## The mean nearest-neighbour distance of TiVC2 (R-3m) as a function of the biaxial strain in the (11-20) plane

This part of the report searches for the biaxial strain in the (11-20) plane that gives TiVC2 (R-3m) a mean nearest-neighbour distance of 2.0329 Å, within 0.0020 Å, based on calculations with GFN1-xTB in tblite. Only the settings -2, -1, 0, +1 and +2 % were available for the runs.

The search begins at 0 %, where the result is 2.0772 Å. Physics gives a clear hint here: stretching a crystal usually moves its atoms apart. With the value too high, the next setting to try was −1 %, and it produced 2.0553 Å.

A linear estimate from the last two runs puts the target near −2.0 %, so I chose the nearest available setting, −2 %, where the result is 2.0333 Å. This meets the target of 2.0329 Å within the tolerance, which brought the search to an end.

For reference, every run from this search is collected in the following table, in the order they were made.

| strain (%) | mean nearest-neighbour distance (Å) |
|---|---|
| 0 | 2.0772 |
| −1 | 2.0553 |
| −2 | 2.0333 |